We search 13 crystals of space group P6_3/mmc for a density of 3.00 g/cm³, within 0.60 g/cm³. Candidates are calculated one by one with PBE in the unnamed code. The table gives the known mean atomic mass of each candidate.

```
candidate  mean atomic mass (u)
AgO3                         39
KMgF3                        24
FePt                        125
Sb                          122
Ir3Sn                       174
WC                           98
Ru3P                         84
Sc                           45
Li                            7
RbH2                         29
Co2IrN3                      59
Mo3Sb                       102
W3Te                        170
```

Earlier results on crystals of space group P6_3/mmc show mean atomic mass and density rising together in most cases. So a higher mean atomic mass points to a higher density.

The first candidate is Mo3Sb. Its density comes out as 10.10 g/cm³. The value is too high. Next comes RbH2, whose mean atomic mass is lower, at 29 u. It gives 1.25 g/cm³. Assuming a straight line through the last two results, the target lies at a mean atomic mass of about 43 u. We pick Sc, whose mean atomic mass of 45 u is closest, and get 2.72 g/cm³. So this crystal is the one. The search took three runs.